At which pressure does the lattice parameter a of TlPbI3 (cubic perovskite) come to 5.944 Å, within 0.020 Å? Calculations with PET-MAD-S 1.6, carried out in UPET 0.3.1, are used to answer this. A run may be performed at each of the settings 0, 2, 4 and 6 GPa, but at no other setting.

The initial calculation at 0 GPa yields 6.261 Å.

The result so far is too high, and since pressure usually shortens the lattice parameters, the setting 4 GPa is the appropriate next step. It gives 5.949 Å.

This result is acceptable within the tolerance, which ends the search.